At which biaxial strain in its plane does the mean nearest-neighbour distance of CrAsSe4 (single layer) reach 2.458 Å, within 0.002 Å? This is answered with PBEsol calculations in VASP 6.6.1. The available settings are limited to -3, -1.5, 0, +1.5 and +3 %.

Run 1 at +1.5 % yields 2.482 Å.

The value is too high. Since stretching a crystal usually moves its atoms apart, the next setting is 0 %, which gives 2.470 Å.

A straight line through the last two runs reaches the target at about -1.5 %. The nearest available setting, -1.5 %, gives 2.458 Å.

The target was 2.458 Å. This result is within tolerance, and the search stops here.

All runs described above are listed below in the order performed.

| strain (%) | mean nearest-neighbour distance (Å) |
|---|---|
| 1.5 | 2.482 |
| 0 | 2.470 |
| -1.5 | 2.458 |